Which biaxial strain in the (001) plane gives Fe3NiB2 (Cmcm) a maximum atomic spin moment of 2.56 μB, allowing 0.01 μB? The answer comes from calculations with r2SCAN, run in VASP. Runs can only be done at -2, -1, 0, +1 and +2 %. Nothing in between is available.

Starting at -2 %, the calculation returns 2.49 μB. Run 1 was at an end of the available range. The value was too low. The search continues on the one remaining side. Setting 0 % gives 2.53 μB.

Right direction, but too short a step. The run at +1 %, further on, yields 2.56 μB. This meets the tolerance, which ends the search after three runs.